Searching over the pressure for a target density in MoTe4Br (P-1)

For MoTe4Br (P-1), which pressure gives a density of 6.8 g/cm³, to within 0.1 g/cm³? Calculations with PBE+D3(BJ), run in VASP, will tell us. Calculations are possible at 0, 1, 2 and 4 GPa, but not at any setting in between.

The first calculation is made at 0 GPa and gives 6.5 g/cm³. Our value is too low. It is known that pressure raises the density, so the search continues with 1 GPa. This gives 6.8 g/cm³. The target of 6.8 g/cm³ is met within the tolerance, and the search ends here.